**The in-plane stress of ZnAl2Se4 (I-42m) as the biaxial strain in the (110) plane is varied**

We sought the biaxial strain in the (110) plane at which the in-plane stress of ZnAl2Se4 (I-42m) reaches 2.1 GPa, within 0.2 GPa. The in-plane stress was calculated with r2SCAN in the unnamed plane-wave code. Only -2, -1, +1 and +2 % are available as settings for the runs.

A first calculation at -1 % yields -1.1 GPa. It is known that more stretching needs more tensile stress. The result so far was too low, so the next setting was +2 %. This gave 2.0 GPa. The result is close enough to 2.1 GPa, so no further runs were needed.